The aim here is to find the share of Sb replaced by As that gives Al3GaSb4 (P-43m) a density of 4.035 g/cm³, within 0.020 g/cm³. I ran the calculations with revPBE in GPAW. The available settings are 0, 25, 50, 75 and 100 %. No runs are possible between or beyond these values.

I began with a run at 100 % and got 3.879 g/cm³. The first run, made at the limit of the available settings, produced a value that was too low. All remaining candidates therefore lay on one side of it, and of these I took 75 %, which gave 4.022 g/cm³. Since this lies within the tolerance, no further runs were needed. The search took two runs in total.